This report covers a search among 12 crystals of space group Cmmm for a density of 5.959 g/cm³ within 0.200 g/cm³. Each candidate is calculated separately with r2SCAN+rVV10 in the unnamed code.

For guidance, the mean atomic mass of each candidate is known and tabulated here.

| candidate | mean atomic mass (u) |
|---|---|
| Ba4Zr5PbO15 | 58.10 |
| Mn3Cd2Re3Ge4 | 103.23 |
| VRu2WO8 | 47.08 |
| In3Ni2Ag | 94.95 |
| TiSi | 37.98 |
| VSnO4 | 38.94 |
| Ti2VWO8 | 38.21 |
| Zn2CdCo6Si3 | 56.75 |
| HfSiSn2O8 | 47.67 |
| CaZr2PbO6 | 52.57 |
| Al6CoNi3Ru2 | 49.92 |
| MnCd2Re5Ge4 | 125.11 |

Earlier results for crystals of space group Cmmm show that those with a higher mean atomic mass mostly have a higher density. This guides the choice of candidates.

VRu2WO8 is calculated first and gives 7.541 g/cm³. This is too high, so a crystal with a lower mean atomic mass is next: TiSi, with 37.98 u. It gives 4.415 g/cm³. Fitting a straight line to the last two results gives a mean atomic mass near 42.47 u. VSnO4, with 38.94 u, is closest among those left and returns 5.958 g/cm³. That matches the target of 5.959 g/cm³, so this crystal is the one sought. The search is complete after three runs.